How biaxial strain in the (001) plane controls the minimum direct gap of ZrTi2Pb3O9 (P4mm)

Calculations in VASP with rSCAN are used here. They should find the biaxial strain in the (001) plane at which ZrTi2Pb3O9 (P4mm) reaches a minimum direct gap of 2.12 eV, within 0.02 eV. All structures come from an earlier relaxation with PBEsol. We may pick from -1, 0, +1 and +2 %. No other setting can be run.

The search begins at 0 %, with a result of 2.35 eV.
The result is too high. One run says nothing about direction. So -1 % is tried. The result is 2.53 eV.
By a straight line through the last two points, the target lies at about +1.3 %. The run at +1 %, the nearest setting, gives 2.21 eV.
Next comes a linear estimate. The last two runs point to about +1.6 %. At +2 %, the closest setting, the result is 2.11 eV.
It meets the tolerance. In total the search took four runs.